**Film height of NbSeS (single layer) as a function of biaxial strain in its plane**

At which biaxial strain in its plane does the film height of NbSeS (single layer) reach 3.14 Å, within 0.01 Å? We answer this with calculations using SevenNet-0 in SevenNet 0.13.0. Runs can be done at -3, -1.5, 0, +1.5 and +3 %, and at no other setting.

At 0 %, the first run gives 3.23 Å. The result is too high, and one point does not give a direction. A second run at -3 % gives 3.32 Å. A straight line through the last two runs reaches the target at about +3.0 %. The nearest available setting is +3 %, and it gives 3.14 Å. The value is close enough to the target of 3.14 Å, so no further run is needed.